At which biaxial strain in the (0001) plane does the mean nearest-neighbour distance of CdGeO3 (R-3c) come to 1.950 Å? The tolerance is 0.002 Å. Runs are done with PBEsol in VASP 6.6.1. Calculations can be done for -2, -1, 0, +1 and +2 % and for no other settings.

The search starts at 0 %, which gives 1.974 Å. Stretching a crystal usually moves its atoms apart. The value so far is too high. So -2 % is tried next. It gives 1.951 Å. The value is within the tolerance. The target was 1.950 Å. Runs made: two runs.